Which of 8 crystals of space group Imm2 has a shear modulus of 29 GPa, within 1 GPa? The shear modulus is calculated one candidate at a time with GFN1-xTB in tblite 0.8.0. Earlier calculations give the volume per atom for each candidate. These values are listed below.

```
candidate   volume per atom (Å³)
B3P2N                      9.739
GaIn4AsP4                 25.758
Ga2InAs2P                 23.998
Al7GaAs6P2                21.744
Ge9Pb                     25.730
SiGe9                     24.115
Al5AsP3N                  19.467
Al2GaAsP2                 21.846
```

Earlier results for crystals of space group Imm2 show that those with a larger volume per atom mostly have a lower shear modulus. This guides the choice.

A first calculation on Al5AsP3N gives 35 GPa.

Too high. Next is Al7GaAs6P2, whose volume per atom is larger at 21.744 Å³. The result is 31 GPa.

The linear estimate for the volume per atom is about 22.883 Å³. Al2GaAsP2 comes closest among the remaining candidates, at 21.846 Å³. Result: 36 GPa.

Al2GaAsP2 did not follow the expected trend. Its result moved away from the target, so the volume per atom does not explain everything. The search continues. To bring the value down, a crystal with a larger volume per atom is chosen. This is Ga2InAs2P (23.998 Å³), which gives 29 GPa.

With 29 GPa, Ga2InAs2P meets the target of 29 GPa. This took four runs.